Candidates from a set of 14 films with (110) faces that contain bismuth are calculated in turn, with PBEsol in the unnamed plane-wave code, until one has a work function within 0.040 eV of 4.208 eV. The mean nearest-neighbour distance of each candidate is known from earlier calculations and is listed below.

```
candidate,crystal structure,film,mean nearest-neighbour distance (Å)
YNiBi(110),half-Heusler,11.3 Å,2.6783
LaBiTe2O(110),P4/nmm,6.4 Å,2.6777
Ga5Bi3Sb2(110),–,"11 Å, Sb at the surface",2.6915
Be5Sn5Bi4Sb6(110),–,"11 Å, Bi at the surface",2.5312
GaBi(110),zinc blende,13.4 Å,2.7322
Na11Au4Bi5(110),–,"13 Å, Au at the surface",3.0208
Ga5Bi3As2(110),–,"11 Å, As at the surface",2.5924
LiMgBi(110),half-Heusler,11.4 Å,2.7891
Ti10Ta5Bi3Sb2(110),–,"12 Å, Sb at the surface",2.7788
Ti2TaBi(110),P4/mmm,12.3 Å,2.7765
Na3Bi(110),Fm-3m,16.1 Å,3.1968
LaBi2(110),Cmce,9.2 Å,3.1871
Ni3Sn2Bi2(110),C2/m,7.7 Å,2.5523
YBi(110),rock salt,11.0 Å,3.0747
```

In earlier results for films with (110) faces that contain bismuth, the mean nearest-neighbour distance and the work function mostly move in opposite directions: a larger mean nearest-neighbour distance comes with a smaller work function. The search uses this.

The search starts with Ga5Bi3As2(110), which gives 4.535 eV. Since the value is too high, the search moves to a larger mean nearest-neighbour distance. Ti2TaBi(110), with 2.7765 Å, gives 4.219 eV. The result matches the target of 4.208 eV within the tolerance. This crystal is the one looked for.